The biaxial strain in the (001) plane at which SrZrO3 (Imma) reaches a set density

The task is to find the biaxial strain in the (001) plane at which the density of SrZrO3 (Imma) reaches 5.47 g/cm³, within 0.01 g/cm³. Calculations with PET-OMat-S+D3(BJ) in UPET answer this. Calculations are available only at -2.4, -1.6, -0.8 and 0 %.

The starting point is -1.6 %. There the value is 5.53 g/cm³. A result that is too high calls for a change of setting. The change is chosen because stretching a crystal usually lowers its density. 0 % is taken next. It yields 5.41 g/cm³. A straight line through the last two runs reaches the target at about -0.80 %. The nearest available setting is -0.8 %. It gives 5.47 g/cm³. The target of 5.47 g/cm³ is reached within the tolerance. The search ends after three runs.